Using r2SCAN in the unnamed code, the share of S replaced by O was adjusted from run to run to bring the volume per atom of Lu2S3 (R-3c) to 23.814 Å³, within 0.500 Å³. The available settings are limited to 0, 16.7, 66.7, 83.3 and 100 %.

At 16.7 %, the starting point, the result is 21.648 Å³. Too low so far. To establish the direction, a second point is taken at 0 %, which yields 23.684 Å³. This meets the target within the tolerance, and the search finished after two runs.